**Matching a desired formation energy across crystals of space group P-3m1 that contain chlorine**

The question here is which of 15 crystals of space group P-3m1 that contain chlorine has a formation energy of -1.031 eV/atom, within 0.060 eV/atom, with the formation energy calculated for one candidate at a time at the PBEsol level in GPAW. As a starting point, the volume per atom of every candidate is available from earlier calculations, and these values are given in the following table.

```
candidate    volume per atom (Å³)
CuAu2Cl3                     18.2
In2CuCl3                     22.5
Ca2NCl                       18.7
Cs2GaCuCl6                   26.5
CsAgCl2                      28.1
Sc3Ge2Cl                     20.2
Cu2AuCl3                     17.1
Cs2InCuCl6                   27.5
Rb4TiPtCl12                  27.0
KAgCl2                       24.4
CsRbCl2                      37.6
Sc3Si2Cl                     19.7
Y3Si2Cl                      23.5
K2AuCl3                      26.0
Na2CuCl3                     19.5
```

The choice of candidates was guided by earlier results for crystals of space group P-3m1 that contain chlorine, in which a larger volume per atom is mostly accompanied by a lower formation energy.

CsAgCl2 is taken as the first candidate and yields -1.138 eV/atom. As the result falls short of the target, the search turns to a crystal with a smaller volume per atom, namely Rb4TiPtCl12 (27.0 Å³), and obtains -1.578 eV/atom. The result for Rb4TiPtCl12 has moved away from the target, contrary to the rule of thumb, so the volume per atom is evidently not all that matters. Because the last value is too low, In2CuCl3 is chosen next for its smaller volume per atom of 22.5 Å³, yielding -0.581 eV/atom. A straight line through the last two points indicates a volume per atom of about 24.5 Å³, and KAgCl2, whose volume per atom of 24.4 Å³ is the nearest among the rest, returns -1.164 eV/atom. The linear estimate points to a volume per atom of about 24.0 Å³, and among the crystals still available Y3Si2Cl, at 23.5 Å³, lies closest. It gives -1.029 eV/atom. This value matches the target of -1.031 eV/atom within the tolerance, so this crystal is the one sought.